In this example, the pressure is sought at which the lattice parameter c of H5C9SClO (P-1) reaches 11.0667 Å, within 0.0200 Å. The question is answered by calculations with PET-MAD-S 1.6+D3(BJ) in UPET. For this question, the settings at which runs can be carried out are 0, 2, 4 and 8 GPa, and no others.

The first run is made at 8 GPa, and a value of 10.8776 Å is obtained.

The result obtained so far is too low. This can be corrected by using the fact that pressure usually shortens the lattice parameters. On that basis 4 GPa is chosen, giving 10.9536 Å.

If a straight line is drawn through the last two results, the target is reached at about -2.0 GPa. The run is made at the nearest available setting, 0 GPa, and gives 11.2860 Å.

The next setting is found with a straight line through the last two runs, which meets the target at about 2.6 GPa. At 2 GPa, the nearest setting available, a value of 11.0590 Å is obtained.

This is within the tolerance, so the search is complete.